**A search among crystals of three elements for a crystal with a given minimum direct gap**

The task is to find, among 12 crystals of three elements, a crystal with a minimum direct gap of 3.846 eV to within 0.200 eV. Each candidate is calculated in turn with r2SCAN in the unnamed plane-wave code. All structures had previously been relaxed with PBEsol, a different method from the one used for the properties. Each candidate's mean atomic mass, already known, appears in the table below.

```json
[
  {"candidate": "Zr4SeO7 (Pmm2)", "mean atomic mass (u)": 46.32},
  {"candidate": "GaCuSe2 (I-42d)", "mean atomic mass (u)": 72.80},
  {"candidate": "LaCoO3 (R-3c)", "mean atomic mass (u)": 49.17},
  {"candidate": "HfTiSe4 (Pc)", "mean atomic mass (u)": 90.37},
  {"candidate": "MnZnO3 (R32)", "mean atomic mass (u)": 33.66},
  {"candidate": "Lu4Y2O9 (R3)", "mean atomic mass (u)": 68.11},
  {"candidate": "NbAlO4 (Pnc2)", "mean atomic mass (u)": 30.65},
  {"candidate": "SrNiO2 (Cmcm)", "mean atomic mass (u)": 44.58},
  {"candidate": "TaCu3S4 (P-43m)", "mean atomic mass (u)": 62.48},
  {"candidate": "Sc2Si2O7 (C2/m)", "mean atomic mass (u)": 23.46},
  {"candidate": "Ba3In2O6 (I4/mmm)", "mean atomic mass (u)": 67.06},
  {"candidate": "GaInAs2 (R3m)", "mean atomic mass (u)": 83.60}
]
```

Among crystals of three elements, a higher mean atomic mass has mostly gone with a smaller minimum direct gap in earlier results, which helped direct the search.

The first calculation, for Zr4SeO7, yields 1.519 eV.

This is too low, so a crystal with a lower mean atomic mass comes next: Sc2Si2O7, whose mean atomic mass is 23.46 u. It gives 5.173 eV.

From the last two results, a linear estimate suggests a mean atomic mass of about 31.76 u. Among the remaining crystals, NbAlO4 (30.65 u) lies nearest and gives 3.774 eV.

After three runs, NbAlO4 gives 3.774 eV, which meets the target of 3.846 eV.